**Searching crystals that contain arsenic for a given minimum direct gap**

Out of 13 crystals that contain arsenic, which one has a minimum direct gap of 4.230 eV, within 0.200 eV? We calculate minimum direct gap one candidate at a time with r2SCAN in VASP. Before any of this, the crystal structures were relaxed using PBE.

We start from the mean atomic mass of each candidate, which is already known:

```
candidate,structure,mean atomic mass (u)
AlIn2AsP2,Imm2,66
AlAsO4,P3_121,28
Ga7InAs7P,Cm,72
Ga5As3P2,R3m,64
Na3AsS4,P-42_1c,34
Ga6AsP5,R3,54
Al3Ga4As4P3,R3m,54
Ca2In2SbAs,P4mm,84
Ga5AsP4,I-4m2,55
GaIn2As2P,P3m1,80
KAs4ClO6,P6/mmm,39
AlInSbAs,Pmm2,85
In6AsP5,R3,77
```

So to pick the next candidate, we lean on what earlier results show for crystals that contain arsenic: those with a higher mean atomic mass mostly have a smaller minimum direct gap.

The first candidate is Ga5AsP4, which gives 1.716 eV. This is too low. A crystal with a lower mean atomic mass is next. This is AlAsO4, with a mean atomic mass of 28 u. It gives 4.445 eV. A straight line through the last two results puts the target at a mean atomic mass of about 30 u. The closest remaining candidate is Na3AsS4, at 34 u, and it gives 1.845 eV. Think of it as a window on mean atomic mass, from 28 u up to 34 u. The results so far, together with the rule behind the search, say the crystal for 4.230 eV belongs in there. No candidate we still have untried is inside the window. AlAsO4 is the closest, with 4.445 eV.